We want the uniaxial stress of Ga2CdO4 (spinel) to come to -0.69 GPa, within 0.20 GPa, by changing the strain along [110] under uniaxial stress. Calculations with GFN1-xTB in tblite 0.8.0 show when it does. The choice is limited to -2, -1, +1 and +2 %, the only settings at which runs can be made.

The first run, at -2 %, gives -1.64 GPa. The value is too low. Since more stretching needs more tensile stress, the next setting to try is +1 %, which gives 0.74 GPa. From the last two runs, a linear estimate puts the target at about -0.8 %. At -1 %, the nearest available setting, the result is -0.81 GPa. -0.81 GPa at -1 % meets the target. In total we needed three runs.